Target: an electron affinity of 3.262 eV for ScN (rock salt), with a tolerance of 0.030 eV. The setting to vary is the thickness of a film with (001) faces, and the calculations use PW91 in SIESTA. All structures used here come from a prior relaxation with PBE. Only the settings 4.5, 6.8, 9 and 11.3 Å are available, so the search is limited to these values.

The first run, at 6.8 Å, gives 3.088 eV. Too low so far. To learn which way to move, we add a run at 9 Å, which gives 3.195 eV.

Right direction, but still short. Going on to 11.3 Å gives 3.274 eV. The value lies within the tolerance of the target, so no further runs are needed.